At what share of Fe replaced by Co is the lattice parameter c of Ti2GaFe3 (P6_3/mmc) equal to 7.60 Å, within 0.01 Å? We answer with SevenNet-0 runs in SevenNet. The search is restricted to 0, 16.7, 66.7, 83.3 and 100 %, since no other settings can be run.

A first run at 66.7 % yields 7.65 Å. This is too high, and one run cannot show which way to go, so a second run is made at 16.7 %. It gives 7.77 Å. Drawing a straight line through the last two points puts the target near 88 %. We run the nearest setting, 83.3 %, and get 7.60 Å. This matches 7.60 Å within the tolerance, which ends the search.